Which of the crystals that contain tantalum meets a set density of states near the Fermi level

We search 8 crystals that contain tantalum for one with a density of states near the Fermi level of 0.47 states/eV per atom, within 0.01 states/eV per atom, computing candidates one by one with LDA (VWN) in FLEUR MaX-R8.1. The structures had been relaxed beforehand with rev-vdW-DF2. Each candidate's mean atomic mass is known beforehand and given below.

```
candidate   structure  mean atomic mass (u)
TaReSe4          P2/m                   114
TaMoTe2Se2      P-6m2                   115
TiTaS4          P-3m1                    60
TiTaTe4         P-3m1                   123
TaCrS4          P-6m2                    60
TaPtTe2Se2       P3m1                   132
TaWTe2Se2        P3m1                   130
TiTaSe4         P-3m1                    91
```

Guiding the search is a trend seen earlier in crystals that contain tantalum, whose members with a higher mean atomic mass mostly show a higher density of states near the Fermi level. First up is TiTaTe4: 0.63 states/eV per atom. With the result too high, we turn to TiTaSe4, which has a lower mean atomic mass (91 u). Result: 0.48 states/eV per atom. That matches the target of 0.47 states/eV per atom, and the search among crystals stops here.